Using PBE in VASP, I search for the biaxial strain in the (010) plane that gives NbV (Cmmm) a Fermi velocity of 4.24 ×10⁵ m/s, with a tolerance of 0.03 ×10⁵ m/s. Runs are possible at -2.4, -1.2, 0, +1.2 and +2.4 %, and at no settings outside this list.

I start at 0 %, which gives 3.99 ×10⁵ m/s. That is too low, and one run does not tell me which way to go, so I make a second run at −1.2 %. It gives 4.12 ×10⁵ m/s.

A straight line through the last two runs reaches the target at about −2.3 %. The nearest available setting is −2.4 %, which gives 4.26 ×10⁵ m/s. With that, the target is met and no further runs are needed.

I collect all of the runs in the following table, in the order in which they were made.

| strain (%) | mean Fermi velocity (×10⁵ m/s) |
|---|---|
| 0 | 3.99 |
| −1.2 | 4.12 |
| −2.4 | 4.26 |